### Tuning Zn3TeSeS (P3m1) to a wanted in-plane stress by varying the biaxial strain in the (11-20) plane

The question is at which biaxial strain in the (11-20) plane the in-plane stress of Zn3TeSeS (P3m1) reaches -1.75 GPa, within 0.30 GPa. I answered it with PBE calculations in GPAW. Only the following settings are available for the runs: -3, -1.5, +1.5 and +3 %.

The run at -3 % is the starting point, and it yields -3.06 GPa. The value so far is too low. Since more stretching needs more tensile stress, the next setting to try is +1.5 %, and that gives 1.53 GPa. Drawing a straight line through the last two points puts the target near -1.7 %. The closest setting I can use is -1.5 %, and it gives -1.56 GPa. That is within the tolerance, so the search stops here.